So, for TiCl2F2 (Cmmm), we're looking for the biaxial strain in the (010) plane where the density comes out at 2.255 g/cm³, within 0.004 g/cm³. Each run is a CHGNet 0.3.0+D3(BJ) calculation in the chgnet package. Here the choice is fixed in advance: a run is possible at -1, -0.5, 0, +0.5 and +1 % and at no other setting.

Our first run is at +1 %, and it returns 2.219 g/cm³. Here is the reasoning. The value is too low, and stretching a crystal usually lowers its density. Following that, we pick 0 % and get 2.256 g/cm³. Here the result is inside the tolerance, and the search is done after two runs. An interpolation between the runs gives about +0.027 % as the setting for exactly 2.255 g/cm³.